Using SIESTA with LDA, we calculate the effective hole mass of one candidate at a time until one of the 16 crystals that contain aluminium comes within 0.07 mₑ of 0.31 mₑ. Before these calculations, the structures had been relaxed with PBE, which is not the method used for the values here.

From earlier calculations we already know the minimum direct gap of every candidate. These values are collected in the following table.

```
candidate               minimum direct gap (eV)
ScAlN2 (R-3m)                             1.459
Sc2AlGaN4 (Cm)                            1.413
GaAlSb2 (Cm)                              0.345
TaNbAl2Pb4O12 (I4/mmm)                    1.085
Sc2AlIn3N6 (Cm)                           1.268
Sc2AlInN4 (Cm)                            1.512
Al3InN4 (P3m1)                            1.467
Al6Sb2As3P (P3m1)                         0.319
AlGa3O6 (Cm)                              2.324
ScAlGaN3 (P3m1)                           2.620
YAlIn2N4 (Cm)                             0.935
BaZrAl2O6 (P4/mmm)                        2.037
ScAlGaN3 (I4mm)                           0.718
AlInS3 (R3c)                              1.337
Al4Sb2AsP (P1)                            0.642
AlGaInN3 (P3m1)                           0.843
```

Among crystals that contain aluminium, a larger minimum direct gap has mostly gone with a larger effective hole mass in earlier results. This tells us where to look first.

For TaNbAl2Pb4O12, our first candidate, the calculation gives 0.48 mₑ. That is too high, so we turn to a crystal with a smaller minimum direct gap: AlGaInN3, with 0.843 eV. It gives 0.53 mₑ. The result for AlGaInN3 moved away from the target, against the rule of thumb. So minimum direct gap is not all that counts, and we carry on with the search. Since we are above the target, we move to a smaller minimum direct gap. The candidate is ScAlGaN3 (I4mm) (0.718 eV), and it gives 0.31 mₑ. This result agrees with 0.31 mₑ within the tolerance, and the search ends with this crystal after three runs.